### Control of the band gap of Na3Sb (P6_3/mmc) by pressure

Using GPAW with GLLB-SC, we search for the pressure that brings the band gap of Na3Sb (P6_3/mmc) to 2.77 eV within 0.04 eV. Geometries come from an earlier relaxation with r2SCAN. The accessible settings are restricted to 0, 2, 4, 6 and 8 GPa.

At 0 GPa, the result is 1.89 eV.

Since the first run used an end setting and fell short, the remaining candidates lie on one side only. The next run, at 4 GPa, gives 2.40 eV.

From a straight line through the last two points, the target lies near 6.9 GPa. The run at 6 GPa, closest to it, yields 2.60 eV.

The linear estimate is about 7.7 GPa. Its nearest available setting, 8 GPa, returns 2.76 eV.

This is within tolerance of the target, and no further runs are needed.